## Finding the strain along [001] under uniaxial stress that gives BaSrZrTiO6 (Pmm2) the transverse strain I want

The aim is to locate the strain along [001] under uniaxial stress for which the transverse strain of BaSrZrTiO6 (Pmm2) comes to 0.33 % within 0.03 %, using vdW-DF-C09 in SIESTA 5.4.2. Runs are only possible at -1.5, -0.75, +0.75 and +1.5 %, so the answer has to come from one of those settings.

A first calculation at +1.5 % comes out at −0.29 %.

At this point the result is too low. We know that a crystal that is stretched in one direction usually shrinks across it, so the search moves to +0.75 %, and that run gives −0.15 %.

Following a linear estimate based on the last two runs, the target lies near −1.82 %. The nearest available choice, −1.5 %, gives 0.31 %.

That is within the tolerance of the target, so the search stops here.

Putting the runs together in the order they were made gives the following table.

```
strain (%),transverse strain (%)
1.5,-0.29
0.75,-0.15
-1.5,0.31
```